Among 10 crystals of space group P4/mmm, a crystal with a mean nearest-neighbour distance of 2.3720 Å, within 0.0200 Å, was sought. Candidates were calculated one after another using MS0 in VASP 6.6.1. Values of mean atomic mass, available in advance for all candidates, are listed here.

```json
[
  {"candidate": "NiPdSi4", "mean atomic mass (u)": 46.24},
  {"candidate": "InCuAu2", "mean atomic mass (u)": 143.08},
  {"candidate": "CsZn4Sb2As", "mean atomic mass (u)": 89.11},
  {"candidate": "InAu2Pd", "mean atomic mass (u)": 153.79},
  {"candidate": "CsZn4AsP2", "mean atomic mass (u)": 66.41},
  {"candidate": "CsZn4Bi2As", "mean atomic mass (u)": 110.91},
  {"candidate": "Ba2InBiO6", "mean atomic mass (u)": 69.45},
  {"candidate": "InNiAu2", "mean atomic mass (u)": 141.86},
  {"candidate": "CsZn4AsN2", "mean atomic mass (u)": 62.17},
  {"candidate": "AgBiTe2", "mean atomic mass (u)": 143.01}
]
```

For crystals of space group P4/mmm, earlier results indicated that mean nearest-neighbour distance mostly rose with mean atomic mass, with a higher mean atomic mass giving a larger mean nearest-neighbour distance. Candidates were chosen accordingly.

The first calculation, for AgBiTe2, gave 3.0662 Å. Since the last result exceeded the target, NiPdSi4 was tried next, as its mean atomic mass of 46.24 u was lower. It gave 2.3790 Å. With a result within the tolerance around the target of 2.3720 Å, this crystal was taken as the match after two runs.